We have 8 crystals of space group P-42_1m and want the one whose elastic constant C12 is 80.2 GPa, within 3.0 GPa. Each candidate gets its own SevenNet-l3i5 calculation in SevenNet, one after another.

From earlier calculations we already know the formation energy of each candidate, which is listed here:

```
candidate   formation energy (eV/atom)
Sr2CdSi2O7                      -2.687
HfSnO4                          -2.565
GeSnO4                          -1.589
AlGaTeO6                        -1.800
HfSnS4                          -0.847
ZrGeO4                          -2.367
MgZnF4                          -2.964
SnSiO4                          -2.011
```

Earlier results for crystals of space group P-42_1m show that a higher formation energy mostly goes with a higher elastic constant C12, and we use that to pick the next candidate. Beginning with HfSnS4, we get an elastic constant C12 of 284.8 GPa. The result is too high, so a crystal with a lower formation energy comes next: MgZnF4, with a formation energy of -2.964 eV/atom. It gives 81.1 GPa. That settles it: this crystal is the one we were looking for.